Finding the share of Ge replaced by Si that gives LiFe3Co3Ge4 (R3m) the wanted elastic constant C33

At which share of Ge replaced by Si does the elastic constant C33 of LiFe3Co3Ge4 (R3m) come to 331.3 GPa, within 2.0 GPa? Calculations with PET-OMat-S in UPET 0.3.1 answer this. Runs are possible at 25, 50, 75 and 100 % and at no other setting.

We start at 25 %, which gives 296.1 GPa. The starting setting sat at the edge of what is available, and the value it produced is too low. That leaves only settings on one side. Running 50 % next gives 301.2 GPa. Going the same way, further than before, the run at 100 % gives 339.7 GPa. The results at 50 % and 100 % bracket the target. A run at 75 %, between them, gives 332.3 GPa. That is within the accepted range of the target, so the search finishes here. By interpolation between the runs, the setting for exactly 331.3 GPa is about 74.2 %.

For reference, all runs are collected in the following table in the order they were made.

```
share replaced (%)  C33 (GPa)
25                      296.1
50                      301.2
100                     339.7
75                      332.3
```